### Screening of crystals of space group I4/mcm for a target elastic constant C44

We searched 16 crystals of space group I4/mcm for a crystal whose elastic constant C44 equals 10 GPa to within 2 GPa, calculating one candidate at a time with PET-MAD-S 1.6 in UPET 0.3.1.

Earlier calculations had given the formation energy of every candidate. These values are collected in the following table.

| candidate | formation energy (eV/atom) |
|---|---|
| Al5Pt | -0.47 |
| NaGaTe2 | -0.74 |
| RuSn2 | -0.09 |
| V4MoSi3 | -0.56 |
| Th2Zn | -0.25 |
| Th2Ag | -0.19 |
| Al5Cu | -0.04 |
| Th2Sn | -0.54 |
| KHBr2 | -1.24 |
| Al5Pd | -0.33 |
| Hf2Rh | -0.62 |
| Ga2Pd | -0.40 |
| RuGe2 | -0.09 |
| Th2Al | -0.33 |
| KClF4 | -1.55 |
| KHCl2 | -1.43 |

Candidates were selected using the trend found earlier for crystals of space group I4/mcm: a higher formation energy mostly came with a higher elastic constant C44.

For Hf2Rh, the first crystal calculated, the result was 17 GPa.

The result was too high, so a crystal with a lower formation energy was chosen next: NaGaTe2, with a formation energy of -0.74 eV/atom. It gave 12 GPa.

With this result, the crystal that was looked for had been found.